The question is at which pressure the minimum direct gap of GaP (zinc blende) reaches 1.90 eV, within 0.04 eV. Calculations with PBE in the unnamed code answer it. Calculations can be performed at 0.9, 2.1, 3, 4.5, 7.5, 9, 15, 22.5 and 30 GPa and at no other setting.

A first run at 4.5 GPa gives 2.01 eV. This value is too high. One run does not show which way to go. A second run is therefore made at 2.1 GPa. It gives 1.79 eV.

A straight line through the last two runs reaches the target at about 3.30 GPa. The nearest available setting is 3 GPa. It gives 1.88 eV. The tolerance is met. The search concludes with three runs in total.